Strain along [010] under uniaxial stress as a route to a target uniaxial stress in CoWSi (Amm2)

To find the strain along [010] under uniaxial stress that brings the uniaxial stress of CoWSi (Amm2) to 5.7 GPa within 0.6 GPa, runs with PBE in Quantum ESPRESSO 7.5 are made at several settings. Runs could be performed at -1.6, -0.8, +0.8 and +1.6 % and at no other settings.

The first run, at -0.8 %, gives -3.1 GPa. Here the value was too low, and more stretching needs more tensile stress. The next setting chosen on that basis was +1.6 %, giving 5.5 GPa. That result is within the tolerance, and no further runs were needed.